**Crystals that contain antimony: selection of a candidate by density**

Calculations with PET-OMAD-S, performed in UPET for one candidate at a time, are used to find which of 10 crystals that contain antimony has a density of 9.714 g/cm³ to within 0.100 g/cm³. The following table gives the known mean atomic mass for every candidate.

| candidate | structure | mean atomic mass (u) |
|---|---|---|
| Al3In3Sb2N4 | P3m1 | 60.41 |
| NbSb2 | C2/m | 112.14 |
| SbSe2 | C2/c | 93.23 |
| Ga4InSb5 | R3m | 100.25 |
| In4SbAs2P | P-42m | 95.23 |
| SnSb | Pmna | 120.23 |
| Al4GaIn5Sb10 | Pm | 98.47 |
| GaBSbAs | Immm | 69.30 |
| Al3SbPN | Cm | 41.28 |
| Cd4AgAu3Sb4 | P-43m | 136.29 |

In earlier results for crystals that contain antimony, the crystals with a higher mean atomic mass mostly also have a higher density. The search makes use of this. The search begins with Al3In3Sb2N4, which gives 5.625 g/cm³. As the result falls short of the target, the next candidate should have a higher mean atomic mass. Cd4AgAu3Sb4, at 136.29 u, is chosen and yields 9.647 g/cm³. Cd4AgAu3Sb4 meets the target with 9.647 g/cm³, after two runs.